# Nb (bcc): setting volume per atom by isotropic strain

Target for Nb (bcc): volume per atom of 16.49 Å³, tolerance 0.08 Å³. The setting varied is isotropic strain. Calculations use r2SCAN in the unnamed plane-wave code. Only -3, -2.5, -2, -1.5, -1, -0.5 and 0 % are open for calculation.

The first calculation, at 0 %, returns 18.04 Å³. Current result: too high. Because a stretched lattice has more volume per atom, -1.5 % is the setting to try next. The run gives 17.24 Å³. Drawing a line through the last two results gives about -2.91 %. At -3 % the result is 16.47 Å³. That meets the target of 16.49 Å³ within tolerance. Search closed after three runs.